Calculations with PBEsol in GPAW 26.7.0 are used to find the strain along [0001] under uniaxial stress at which the band gap of SnC (P6_3mc) matches 0.807 eV, with a tolerance of 0.006 eV. Runs were possible at 0, +0.5, +1 and +1.5 % only, and the discussion below is confined to these settings.

As a starting point, the calculation at +0.5 % gives 0.850 eV.

Because the value is too high and one run does not show which way to move, a second setting, 0 %, is tried. The result there is 0.890 eV.

A straight line through the last two results reaches the target at about +1.04 %. The nearest available setting is +1 %, which gives 0.808 eV.

The result agrees with the target of 0.807 eV to within the tolerance, so no further runs are required.